# Formation energy as a selection criterion for crystals that contain titanium

Which of 14 crystals that contain titanium has a formation energy of -0.621 eV/atom, within 0.100 eV/atom? The formation energy is calculated with PBE in Quantum ESPRESSO 7.5, one candidate at a time.

For all candidates the mean atomic mass is known in advance:

\begin{tabular}{lr}
\hline
candidate & mean atomic mass (u) \\
\hline
Hf3Ti5N8 (Pmmm) & 55 \\
TiPd3 (P6\_3/mmc) & 92 \\
Ti3VC2N2 (R-3m) & 31 \\
ZrHf2Ti3C2N4 (Amm2) & 56 \\
KLaTi2O6 (Amm2) & 37 \\
YScTi2O6 (P-3m1) & 33 \\
ZrHf2TiO8 (P2) & 52 \\
Ba2TiRuO6 (Amm2) & 52 \\
TiNbInC (P-6m2) & 67 \\
TiCrO4 (Cmmm) & 27 \\
ZrTiSi2 (Pmmm) & 49 \\
TiVO4 (Cmmm) & 27 \\
TiV2WO8 (Pm) & 38 \\
LiTi2O3 (P-3m1) & 25 \\
\hline
\end{tabular}

The choice is guided by a trend seen in earlier results for crystals that contain titanium: where the mean atomic mass is higher, the formation energy is mostly higher.

We start with Ba2TiRuO6, which gives -2.425 eV/atom.

The result is below the target. The next candidate should have a higher mean atomic mass, and TiPd3 (mean atomic mass 92 u) gives -0.650 eV/atom.

Its result lies within the tolerance, so this is the crystal that was looked for.